**Finding the biaxial strain in the (110) plane at which CdTe (rock salt) reaches a target Fermi velocity**

For CdTe (rock salt), the biaxial strain in the (110) plane is varied until the Fermi velocity comes to 5.611 ×10⁵ m/s, within 0.004 ×10⁵ m/s. The calculations use MS-B86bl in VASP 6.6.1. No settings other than -1.5, -0.75, 0, +0.75 and +1.5 % can be run.

A first calculation at 0 % yields 5.602 ×10⁵ m/s. This is below the target. One run does not show which way to go, so a second run is made at -1.5 %. It gives 5.675 ×10⁵ m/s.

The results at -1.5 % and 0 % lie on either side of the target. A run at -0.75 % gives 5.624 ×10⁵ m/s. The search ends without a match. Interpolating linearly between -0.75 % and 0 % puts 5.611 ×10⁵ m/s near -0.31 %, but no available setting lies there. 0 % comes closest, at 5.602 ×10⁵ m/s.